Which of 9 crystals of four elements has a maximum zone-centre phonon frequency without LO shift of 596 cm⁻¹, within 20 cm⁻¹? The maximum zone-centre phonon frequency without LO shift is calculated for one candidate at a time, with SevenNet-l3i5+D3(BJ) in SevenNet 0.13.0. Each candidate has a known volume per atom from earlier calculations. See the table.

```
candidate           volume per atom (Å³)
ScTa2AlO8 (P2)                     10.97
HfZn2GeO6 (R3)                     10.67
TiZn2GeO6 (R3)                     10.05
ScGaIn4N6 (P3)                     14.72
ZrHfI4Cl4 (P2)                     34.08
Cd3Bi2S2Cl8 (C2/m)                 26.23
MgZn2Cd3Te6 (P3m1)                 32.34
SrTi2PbO6 (P4mm)                   12.32
La2LuAlO6 (P4/mmm)                 12.85
```

The rule for crystals of four elements is simple. A larger volume per atom mostly comes with a lower maximum zone-centre phonon frequency without LO shift. So volume per atom guides the search.

The first candidate is TiZn2GeO6. Its maximum zone-centre phonon frequency without LO shift comes out as 733 cm⁻¹. This is too high, so we need a larger volume per atom. ScGaIn4N6 has 14.72 Å³. Its result is 586 cm⁻¹. This crystal matches the target. The search ends.